The aim was to find the shear strain between [110] and [001] that brings the band gap of BN (zinc blende) to 4.39 eV, within 0.01 eV. I calculated it with LDA in CP2K 2026.2. The answer has to come from runs at 0, +0.75, +1.5 and +2.25 %, as I cannot run at any other setting.

I started at 0 %, which gives 4.47 eV. My first run used a setting at one end of the range, and its value came out too high. That leaves only the settings on one side, so I ran +1.5 % next. It gives 4.42 eV. A straight line through the two latest runs points to about +2.40 %. The nearest available setting is +2.25 %, where I obtained 4.39 eV. That result lies close enough to the target of 4.39 eV, and the search stops after three runs.